## Setting the band gap of BaSe (rock salt) by varying the strain along [111] under uniaxial stress

Our question concerns BaSe (rock salt): which strain along [111] under uniaxial stress yields a band gap of 3.484 eV within 0.006 eV? We proceed by running PBE0 calculations in PySCF. We take the structures as relaxed with PBEsol, a separate method from the one behind the tabulated values. Calculations are available only at -3, -2, -1 and 0 %, so the answer has to be one of these settings.

At 0 %, the starting point, the result is 3.524 eV.

The first run used a setting at the end of the available range, and its result was too high. Only settings on one side therefore remain, and the next to try is −2 %, which gives 3.448 eV.

The linear estimate from the last two runs is about −1.1 %. The nearest setting we can use is −1 %, giving 3.487 eV.

The result is therefore acceptable and no further runs are needed.